One at a time, candidates from 10 sheets that contain chlorine are calculated with PBEsol+D3(BJ) in GPAW 26.7.0 until one shows an electron affinity of 4.04 eV, within 0.09 eV. The crystal structures had been relaxed beforehand with PBE+D3(BJ).

Earlier calculations give the band gap of each candidate, as listed below.

| candidate | form | band gap (eV) |
|---|---|---|
| CaCdCl4 | 2 layers | 3.85 |
| MgCdCl4 | single layer | 4.09 |
| LiBiCl4 | single layer | 2.79 |
| Cd3HgBr3Cl5 | single layer | 2.71 |
| Cd2HgCl6 | single layer | 2.92 |
| Mg2BrCl3 | single layer | 5.78 |
| AlCl3 | 3 layers | 5.16 |
| MgZnCl4 | 3 layers | 4.25 |
| BiClO | single layer | 2.66 |
| Bi2BrClO2 | 2 layers | 2.21 |

Among sheets that contain chlorine, a larger band gap has mostly gone together with a smaller electron affinity in earlier results, and the choice of candidates follows this trend. For AlCl3, the first candidate, the calculated electron affinity is 2.62 eV. To raise the value, a crystal with a smaller band gap is needed. Cd2HgCl6, with 2.92 eV, gives 4.79 eV. A linear estimate from the last two results places the target near a band gap of 3.69 eV. The closest remaining candidate is CaCdCl4, at 3.85 eV, which yields 4.15 eV. By a linear estimate, a band gap of about 4.01 eV should meet the target. Among the remaining crystals, MgCdCl4 lies nearest with 4.09 eV. Its result is 3.82 eV. Taken together, the results and the rule that guided the search place the wanted crystal at a band gap between 3.85 eV and 4.09 eV. None of the candidates not yet computed falls in this interval, so the search ends without a match. The closest result is that of CaCdCl4, at 4.15 eV.